Here we search among 16 crystals of space group P2/m for one with a formation energy of -1.7441 eV/atom, within 0.0600 eV/atom. Each candidate is calculated in turn with rev-vdW-DF2 in CP2K.

The table below lists the known mean atomic mass of each candidate.

```
candidate   mean atomic mass (u)
GeSnSe2S2                   68.9
HfTiS4                      59.1
Sc4Te3Se3                   80.0
HfTiNb2N4                   58.5
HfPdS4                      68.9
PtMoS4                      69.9
HfNbS4                      66.6
HfPtS4                      83.6
HfMoTe2Se2                 114.6
ZrTi2NbN4                   42.0
Ti4Si3Ge                    43.5
ZrSnS4                      56.4
NbAlBi2Cl2                 101.5
HfTi2NbN4                   52.9
NbSnS4                      56.6
WSnTe4                     135.5
```

To choose the next candidate, we rely on a trend seen in earlier results for crystals of space group P2/m: a higher mean atomic mass mostly comes with a higher formation energy.

For the first candidate, NbAlBi2Cl2, the calculation gives -0.3892 eV/atom.

The value is too high. Ti4Si3Ge has a lower mean atomic mass, namely 43.5 u, so it comes next, giving -0.5003 eV/atom.

To bring the result down, we choose ZrTi2NbN4, whose mean atomic mass is lower at 42.0 u. The calculation gives -1.7716 eV/atom.

This crystal meets the target of -1.7441 eV/atom within the tolerance, which ends the search after three runs.